**Finding the share of Ga replaced by Sn that gives Ga3Pt2 (P-3m1) a chosen lattice parameter c**

Calculations with PET-OMat-S in UPET are used to find the share of Ga replaced by Sn at which Ga3Pt2 (P-3m1) has a lattice parameter c of 5.37 Å. A deviation of up to 0.01 Å is accepted. Only 0, 5.56, 11.11 and 16.67 % are possible as settings for the runs.

The first run, at 0 %, gives 5.29 Å. An end setting was tried first, and the value it gave lies below the target. The remaining candidates are therefore all on one side. 5.56 % is next and yields 5.32 Å. A linear estimate from the last two runs points to about 14.8 %. The closest setting on offer is 16.67 %. It gives 5.39 Å. A straight line through the last two points crosses the target at about 13.5 %. Of the available settings, 11.11 % is nearest. It gives 5.34 Å. No available setting meets the target. The neighbouring settings 11.11 % and 16.67 % give results on either side of 5.37 Å, but both miss the tolerance. Closest is 16.67 %, at 5.39 Å. Linear interpolation puts the target at about 14.4 %.